Goal: a band gap of 0.36 eV ± 0.03 eV among 8 crystals that contain tellurium. Candidates are calculated one by one (HSE06+D3(BJ), VASP). The geometries come from an earlier relaxation with rVV10.

Known mean atomic mass of each candidate:

| candidate | structure | mean atomic mass (u) |
|---|---|---|
| GaTe | Cm | 98.7 |
| Ga4TeSe3 | Pm | 80.4 |
| Ga4Te3Se | Pm | 92.6 |
| As2Te3 | R-3m | 106.5 |
| Te4H6C13 | P-1 | 29.2 |
| As3PTe6 | Cm | 102.1 |
| AsPTe3 | C2/m | 97.7 |
| Ga2TeSe | Pm | 86.5 |

For crystals that contain tellurium, earlier results link a higher mean atomic mass mostly to a smaller band gap. The next candidate is picked accordingly.

First: Ga4Te3Se, giving 0.78 eV. Too high. Next is As2Te3, whose mean atomic mass is higher (106.5 u). Result: 0.35 eV. This matches 0.36 eV within the tolerance, so this crystal is the one looked for.